This entry records the search for the biaxial strain in the (001) plane at which the in-plane stress of Sn4PbS5 (I4/mmm) reaches -2.792 GPa, within 0.200 GPa. Each run is a PBEsol calculation performed in VASP 6.6.1. Calculations are available only at the following settings: -1.5, -0.75, +0.75 and +1.5 %.

Starting at +0.75 %, the value obtained is 1.173 GPa. So far the result is too high. It is known that more stretching needs more tensile stress. The search therefore moves to -0.75 %, which yields -1.290 GPa. A straight line through the last two runs reaches the target at about -1.66 %. The nearest available setting is -1.5 %, which gives -2.702 GPa. This is close enough to the target of -2.792 GPa to satisfy the tolerance. The search therefore ends, having required three runs.